This section reports on a search for the strain along [11-20] under uniaxial stress at which Ti6AlSiC4 (P-6m2) attains a density of 4.43 g/cm³, with a tolerance of 0.01 g/cm³. All runs use PBE in VASP. The runs are restricted to -3, -2, -1 and 0 %, and no other settings are available.

The initial run was made at 0 % and produced 4.35 g/cm³. It is established that stretching a crystal usually lowers its density. Given that the value so far is too low, the next setting to examine is −1 %, and its result is 4.37 g/cm³. The last step went in the right direction but not far enough, so the next run was made further on, at −2 %. It gave 4.40 g/cm³. On a straight-line estimate through the last two results, the target lies at about −3.0 %. The next run was therefore made at −3 %, the nearest possible setting, and gave 4.43 g/cm³. The result is within the tolerance, so no further runs are required.